For Si (diamond), what thickness of a hydrogen-capped film with (001) faces gives a band gap of 1.080 eV within 0.060 eV? Calculations with PBEsol, done in GPAW, will tell us. Keep in mind that the search is limited to the settings 5.4, 10.9, 16.3 and 21.8 Å, because runs can only be carried out at these.

We begin at 21.8 Å and obtain 0.687 eV. We started at the edge of the range of settings. That result was too low, which left only the settings on one side as candidates. Of these, 16.3 Å came next, with a result of 0.805 eV. The last step went the right way, but not far enough, so we go further, to 10.9 Å. This gives 1.084 eV. That is close enough to the target of 1.080 eV, and no further runs were needed. In total the search took three runs.